**Picking out one of the crystals of space group P-31m by its volume per atom**

We search 9 crystals of space group P-31m for a volume per atom of 21.0 Å³, within 0.7 Å³, calculating one candidate at a time with vdW-DF-cx in SIESTA. The mean atomic mass is known for all candidates. The table collects it.

```
candidate    mean atomic mass (u)
ScVF6                        26.2
ScVI6                       107.2
InSiTe3                     105.1
ScVCl6                       38.6
Zr10AlCd6Sn                  96.2
Zr10AlIn6Sn                  97.0
SrBi2O6                      66.8
VMoI6                       113.5
ScVBr6                       71.9
```

The choice follows a trend seen in earlier results for crystals of space group P-31m. Those with a higher mean atomic mass mostly have a larger volume per atom.

1. Our first choice, Zr10AlIn6Sn, yields 21.8 Å³.
2. Too high. A lower mean atomic mass should help, so we try Zr10AlCd6Sn (96.2 u) and get 21.3 Å³.

This is the crystal we are looking for, so the search stops here.